The task: find the pressure that gives TaB2 (P6/mmm) an electron mean free path at 300 K of 6.13 nm, within 0.05 nm. We calculate with r2SCAN in the unnamed plane-wave code. Only a fixed set of settings is available: 0, 2, 4 and 8 GPa.

The search starts at 8 GPa, with a result of 6.60 nm. The first run used a setting at one end of the range and gave a value that is too high. Only settings on one side remain. The next run therefore uses 4 GPa, which gives 6.11 nm. The result is within the tolerance, so no further run is needed. The runs bracket the target. Interpolation places exactly 6.13 nm near 4.16 GPa.